For Zr3HfO8 (Amm2), I searched for the biaxial strain in the (001) plane that brings the mean nearest-neighbour distance to 2.0655 Å ± 0.0020 Å. All runs used PBE in VASP. My runs are restricted to a fixed set of settings, namely -3, -2, -1 and 0 %.

Starting point: −3 %, result 2.0440 Å. The value so far is too low. Since stretching a crystal usually moves its atoms apart, I moved to −2 %, which gave 2.0543 Å. From a straight line through the last two runs I expected the target near −0.9 %. The run at −1 %, the nearest setting, gave 2.0644 Å. The result lies within the tolerance of the target, so no further runs are needed.